The question was which of 11 crystals of space group Pm-3m that contain nitrogen had a transverse speed of sound of 1.49 km/s, within 0.08 km/s. We calculated the transverse speed of sound one candidate at a time, with PET-OMat-S in UPET 0.3.1.

Each candidate came with a known mean atomic mass, shown below.

```json
[
  {"candidate": "Zr3HfN4", "mean atomic mass (u)": 64},
  {"candidate": "ZnIr3N", "mean atomic mass (u)": 131},
  {"candidate": "CdIr3N", "mean atomic mass (u)": 141},
  {"candidate": "Hf3VN4", "mean atomic mass (u)": 80},
  {"candidate": "TlCo3N", "mean atomic mass (u)": 79},
  {"candidate": "GaCo3N", "mean atomic mass (u)": 52},
  {"candidate": "Ni4N", "mean atomic mass (u)": 50},
  {"candidate": "Ni3AgN", "mean atomic mass (u)": 60},
  {"candidate": "HgIr3N", "mean atomic mass (u)": 158},
  {"candidate": "Hf3TiN4", "mean atomic mass (u)": 80},
  {"candidate": "V4CN3", "mean atomic mass (u)": 32}
]
```

Among crystals of space group Pm-3m that contain nitrogen, a higher mean atomic mass had mostly gone with a lower transverse speed of sound in earlier results. We used this to choose. We started with Hf3TiN4. It gave 3.50 km/s. This was too high. We picked HgIr3N, with a higher mean atomic mass of 158 u. The result was 1.54 km/s. This crystal met the target of 1.49 km/s. The search ended.